Search among 11 crystals that contain tellurium for a minimum direct gap of 2.00 eV (tolerance 0.06 eV). Each candidate run separately, MS2 in GPAW. Before the runs, all structures had been relaxed with PBE.

Mean atomic mass is available for every candidate:

| candidate | structure | mean atomic mass (u) |
|---|---|---|
| Y2MgTe4 | P-6m2 | 101.8 |
| BaSrTeO | P4/mmm | 92.1 |
| Zn2TeS | P3m1 | 72.6 |
| Cd2TeSe | P3m1 | 107.8 |
| AlCuTe2 | I-42d | 86.4 |
| Pb8Te3Se3S2 | Pm | 146.3 |
| MnTe | NiAs type | 91.3 |
| Na2ZnTe2 | P2_1/c | 73.3 |
| Cd2HgTe2Se | I-4m2 | 126.6 |
| LiGaTe2 | I-42d | 83.0 |
| LiAlTe2 | I-42d | 72.3 |

Earlier results for crystals that contain tellurium show that a higher mean atomic mass mostly goes with a smaller minimum direct gap. This guides the choice of candidates here. First candidate: BaSrTeO. Minimum direct gap: 1.47 eV. Below target, so lower mean atomic mass next: Na2ZnTe2, mean atomic mass 73.3 u, gives 2.06 eV. This is the crystal sought. Search closed.